At which strain along [0001] under uniaxial stress does the volume per atom of Zn3CdS4 (P3m1) come to 21.73 Å³, within 0.01 Å³? This is determined from PBE calculations carried out in the unnamed code. Only the settings 0, +0.8, +1.6 and +2.4 % are accessible to the calculations.

Starting at 0 %, the calculation returns 21.56 Å³. The current value is too low. It is known that stretching a crystal usually gives it more volume. The search therefore moves to +0.8 %, which yields 21.64 Å³.

Linear estimation from the last two results places the target near +1.70 %. The closest setting available is +1.6 %, where the value is 21.73 Å³. This value meets the target of 21.73 Å³ within the tolerance, and no further run is needed.